**Selection of a crystal with a chosen formation energy from crystals that contain lead**

Candidates from a set of 11 crystals that contain lead are calculated in turn, with MACE-MPA-0 in MACE, until one has a formation energy within 0.10 eV/atom of −2.11 eV/atom. Earlier calculations give the mean nearest-neighbour distance for every candidate. The values are as follows.

| candidate | structure | mean nearest-neighbour distance (Å) |
|---|---|---|
| Li4GaAu2Pb | R3m | 2.69 |
| Ti2SnPbO6 | Fm-3m | 2.14 |
| SrCu4PbO4 | I-4m2 | 1.98 |
| HfNiPb5 | P4/mmm | 2.99 |
| Ba2SnPbO6 | P4/mmm | 2.28 |
| InPbO3 | cubic perovskite | 2.28 |
| BaSr2Hf4PbO12 | I4/mmm | 2.24 |
| SiSn2PbO8 | I-4m2 | 1.90 |
| HgSnPb2Te4 | P2/m | 3.16 |
| Cd3Pb | Cu3Au type | 3.31 |
| BaSrPb2O6 | P4mm | 2.29 |

For crystals that contain lead, earlier results indicate that the formation energy is mostly higher where the mean nearest-neighbour distance is larger. This serves as a guide. For the first candidate, HgSnPb2Te4, the calculated formation energy is −0.29 eV/atom. The result exceeds the target. The next candidate should have a smaller mean nearest-neighbour distance, and BaSrPb2O6, at 2.29 Å, is chosen. It yields −1.80 eV/atom. A straight line through the last two results puts the target at a mean nearest-neighbour distance of about 2.11 Å. Of the remaining candidates, Ti2SnPbO6 is nearest, with 2.14 Å. It gives −2.39 eV/atom. The last two results, taken on a straight line, point to a mean nearest-neighbour distance near 2.21 Å. The next candidate is therefore BaSr2Hf4PbO12, at 2.24 Å, which gives −3.32 eV/atom. The result for BaSr2Hf4PbO12 moved away from the target, against the rule of thumb. The mean nearest-neighbour distance is evidently not all that counts. The search continues. Since the value is too low, the search moves to a larger mean nearest-neighbour distance. Ba2SnPbO6, with 2.28 Å, gives −2.07 eV/atom. The search is complete. This crystal is the one that was looked for.